Screening of crystals of four elements for transverse speed of sound

This memo describes a search among 11 crystals of four elements for one with a transverse speed of sound of 1.8 km/s, within 0.1 km/s. Candidates are calculated one by one with Stillinger-Weber in LAMMPS 22 Jul 2025.

Earlier calculations provide the volume per atom for each candidate. These values are given in the following table.

| candidate | structure | volume per atom (Å³) |
|---|---|---|
| Cd4TeSeS2 | Amm2 | 27.66 |
| CdHgTeS | R3m | 29.11 |
| Zn3Cd2HgS6 | P1 | 22.25 |
| ZnCd3SeS3 | Amm2 | 24.29 |
| ZnCdHg2Te4 | Cm | 32.34 |
| Zn5Te2SeS2 | R3m | 23.93 |
| ZnCd2Hg3Te6 | P3m1 | 32.79 |
| Cd4HgTe4Se | P1 | 32.61 |
| Zn4CdTeSe4 | Imm2 | 24.82 |
| Zn3CdSeS3 | Cm | 21.83 |
| CdHgSeS | Pmm2 | 26.41 |

Earlier results for crystals of four elements show that those with a larger volume per atom mostly have a lower transverse speed of sound. This guides the choice of the next candidate.

A first calculation, for Zn3CdSeS3, gives 2.8 km/s. With the result too high, a candidate with a larger volume per atom is selected, namely ZnCdHg2Te4 at 32.34 Å³. It yields 1.6 km/s. To raise the result, the next crystal has a smaller volume per atom: CdHgTeS, at 29.11 Å³. Its calculation gives 1.8 km/s. This crystal matches the target of 1.8 km/s within the tolerance. The search ends after three runs.